### In-plane stress of MgTe (wurtzite) versus biaxial strain in the (0001) plane: search for a target value

Target: an in-plane stress of -0.3 GPa for MgTe (wurtzite), within 0.1 GPa. The biaxial strain in the (0001) plane is varied, and each run is calculated with r2SCAN in VASP. Only the settings -1, -0.5, +0.5 and +1 % are accessible to the calculations.

Starting at +1 %, the result is 0.7 GPa. Because more stretching needs more tensile stress, a value that is too high points to the next setting, -0.5 %. It gives -0.3 GPa. This lies within the tolerance, and the search is complete.